Among 15 crystals of space group P3m1, the workflow searches for one with a volume per atom of 29.8 Å³ within 0.8 Å³. The volume per atom is obtained from r2SCAN calculations in the unnamed plane-wave code, one candidate at a time.

The search is guided by the mean atomic mass, which is known for each candidate and listed here.

```
candidate,mean atomic mass (u)
YAl3In2N6,40.3
WSi2C3,46.0
YAl2Ga3N6,36.3
Al6AsPN4,27.0
AlGa3In2P6,54.3
CrW2MoN4,71.5
AlIn3As3N,76.3
Zn5PbTe5S,100.3
Li2ClF,17.1
Ge9Sn4C3,72.8
Sc3GaAs4,63.0
LaZnAuBi2,163.8
Zr2MoC2N,52.7
KErZnH6,30.9
CuAgRu,90.8
```

The choice of candidates is guided by earlier results for crystals of space group P3m1: there, a higher mean atomic mass mostly comes with a larger volume per atom.

1. Starting with YAl2Ga3N6, the calculated volume per atom is 12.0 Å³.
2. The result is below the target. The search therefore moves to a crystal with a higher mean atomic mass, Zn5PbTe5S (100.3 u), which gives 29.3 Å³.

This value matches 29.8 Å³ within the tolerance, so this crystal is the one that was looked for.